Using VASP with PBEsol, we search for the biaxial strain in the (110) plane giving Si2Sn (I-4m2) a mean nearest-neighbour distance of 2.479 Å, within 0.001 Å. Runs can only be done at -1.6, -0.8, 0, +0.8 and +1.6 %.

At 0 %, the first result is 2.487 Å. Next comes -0.8 %, chosen because stretching a crystal usually moves its atoms apart and the value so far is too high. This run gives 2.479 Å. That is close enough to the target of 2.479 Å, and the search stops here.